The task is to find the strain along [0001] under uniaxial stress that brings the maximum zone-centre phonon frequency without LO shift of ScN (P6_3/mmc) to 550 cm⁻¹, within 2 cm⁻¹, with revPBE+D3(BJ)-ATM calculations in the unnamed code. Runs could be performed at -3, -2, -1 and 0 % and at no other settings.

The initial run at 0 % yields 511 cm⁻¹. The value from the first run, made at an extreme setting, lies below the target. With the search thus confined to one side, -1 % follows and gives 518 cm⁻¹.

The step moved toward the target without reaching it. Going further, to -2 %, gives 533 cm⁻¹. A straight line through the last two runs reaches the target at about -3.1 %. The nearest available setting, -3 %, gives 550 cm⁻¹. This falls within the tolerance, which concludes the search.